At what biaxial strain in the (110) plane does the in-plane stress of BaSnO3 (cubic perovskite) reach -8.7 GPa, to within 0.8 GPa? We answer this with calculations using PBEsol in VASP. The set of available settings is limited to -2.4, -1.2, +1.2 and +2.4 %.

Starting at +2.4 %, we obtain 6.7 GPa.
Our value is too high. It is known that more stretching needs more tensile stress, so the search continues with -1.2 %. This gives -3.9 GPa.
From a straight line through the two most recent points, the target lies near -2.8 %. At -2.4 %, the nearest available setting, the result is -8.3 GPa.
As this falls within the tolerance, we stop the search, having made three runs in total.